Among 11 silver-doped crystals that contain silicon, the task is to identify a crystal whose change in volume per atom equals 1.86 % within 0.08 %. Each candidate in turn is calculated with PBEsol in VASP 6.6.1. For each candidate, the distance to the site's neighbours is already known from earlier calculations. These values are listed below.

| candidate | crystal structure | defect | mean distance to neighbours (Å) |
|---|---|---|---|
| LiSiNO | Pca2_1 | Ag-doped, cell of 32 atoms | 2.2399 |
| ZrTi2PtSi4 | Pm | Ag-doped, cell of 32 atoms | 2.6897 |
| NiPtSi2 | P4mm | Ag-doped, cell of 32 atoms | 2.5673 |
| FePdSi4 | R-3m | Ag-doped, cell of 24 atoms | 2.5784 |
| Co3NiSi8 | Pm-3m | Ag-doped, cell of 48 atoms | 2.4933 |
| CdCu2SiSe4 | I-4 | Ag-doped, cell of 32 atoms | 2.5641 |
| Zr3Ti2Si3 | P6_3/mcm | Ag-doped, cell of 32 atoms | 2.7621 |
| Pd2Si | antifluorite | Ag-doped, cell of 24 atoms | 2.5180 |
| SrAuSi3 | I4mm | Ag-doped, cell of 25 atoms | 2.5291 |
| Al2CuSiN4 | P-6m2 | Ag-doped, cell of 32 atoms | 2.0037 |
| NiCuSi | half-Heusler | Ag-doped, cell of 24 atoms | 2.4154 |

Earlier results for silver-doped crystals that contain silicon indicate that a larger distance to the site's neighbours mostly goes together with a smaller change in volume per atom. The choice of candidates was based on this.

1. Starting with Ag-doped LiSiNO, the calculated change in volume per atom is 3.22 %.
2. As this is above the target, the next candidate is Ag-doped Co3NiSi8, whose distance to the site's neighbours of 2.4933 Å is larger. Its calculation yields 1.81 %.

The result agrees with the target of 1.86 % within the tolerance, and the search among the crystals ends here.